### Target uniaxial stress for TiSiO4 (P2): search over the strain along [001] under uniaxial stress

It is to be determined at which strain along [001] under uniaxial stress a uniaxial stress of −0.56 GPa ± 0.10 GPa is obtained for TiSiO4 (P2). PBEsol calculations are run in VASP for this. Only the settings -3, -1.5, +1.5 and +3 % can be used for the runs.

The first run is made at +3 %, and 1.40 GPa is obtained. Because more stretching needs more tensile stress, a value that is too high indicates on which side the next setting should lie. The setting +1.5 % was taken and yielded 0.63 GPa.

The linear estimate from the last two runs is about −0.8 %. At −1.5 %, the closest setting available, −0.57 GPa is obtained. Since the tolerance is satisfied, the search stops at this point, after three runs.